Screening of films that contain phosphorus for a target electron affinity

Among 10 films that contain phosphorus, one with an electron affinity of 4.23 eV, within 0.06 eV, was sought. The electron affinity was calculated for one candidate at a time with the unnamed code at the PBEsol level. From earlier calculations, the following values of band gap are available for the candidates.

```
candidate          crystal structure    film  band gap (eV)
Al2In2P3N(11-20)                P3m1   3.8 Å            2.0
AlB2AsP2(11-20)                 P3m1   6.7 Å            0.3
EuZn2P2(11-20)                 P-3m1   4.0 Å            0.3
Ag3PSe4(100)                  Pmn2_1  11.8 Å            0.8
BaZn2P2(100)                  I4/mmm   4.0 Å            1.2
Al4PN3(11-20)                   P3m1   6.5 Å            1.4
In6SbAs2P3(10-10)               P31m  19.2 Å            0.5
Al2InAs2P(100)                 I-4m2   8.1 Å            0.9
AlIn2SbP2(100)                  Imm2   8.4 Å            0.9
CdPbAsP(010)                      Cc  12.9 Å            0.2
```

The selection is guided by earlier results for films that contain phosphorus, in which a larger band gap mostly went with a smaller electron affinity. The search was started with Al4PN3(11-20). Its electron affinity was found to be 3.50 eV. A result below the target was obtained, so Al2InAs2P(100) was selected, having a smaller band gap of 0.9 eV. The calculation gave 4.26 eV. This crystal is therefore the one that was sought, and the search is ended.